# Finding the thickness of a film with (110) faces that gives AlAs (zinc blende) the wanted minimum direct gap

At which thickness of a film with (110) faces does the minimum direct gap of AlAs (zinc blende) reach 1.97 eV, within 0.05 eV? We answer this with HSE06@PBE calculations in GPAW. The crystal structures had been relaxed beforehand with PBEsol. Runs can be carried out at 6, 10, 14.1 and 18.1 Å but not in between or beyond these settings.

At 6 Å, the starting point, the result is 1.22 eV.

With the first run already at an end of the range and its value too low, there was just one direction left to go. Moving that way to 10 Å gave 1.95 eV. This is close enough to the target of 1.97 eV, within the tolerance, and the search ends after two runs.